The question was at which thickness of a film with (110) faces the electron affinity of AlAs (zinc blende) reached 4.440 eV, within 0.030 eV. It was answered with PBE calculations in VASP. Runs were available for 6.1, 10.1, 14.2 and 18.2 Å, and only for these.

At 6.1 Å, the starting point, the result was 5.023 eV.
The value from the first run was too high. That run had used an extreme setting, so all remaining settings lay on one side of it, and 14.2 Å came next, giving 4.444 eV.
This lay close enough to 4.440 eV, and the search was ended after two runs.